To find the pressure that brings the density of HgRuP2 (R3m) to 7.52 g/cm³ within 0.02 g/cm³, a series of r2SCAN calculations was run in VASP. Calculations are, however, available only at 0, 1.5, 3 and 6 GPa, so the answer must be drawn from these settings alone.

Starting at 0 GPa, one obtains 7.30 g/cm³.
It is known that pressure raises the density. As the result obtained so far is too low, the search moves accordingly to 3 GPa, where the value is 7.51 g/cm³.
The search ends at 3 GPa, which gives 7.51 g/cm³ and thus meets the target of 7.52 g/cm³. It required two runs.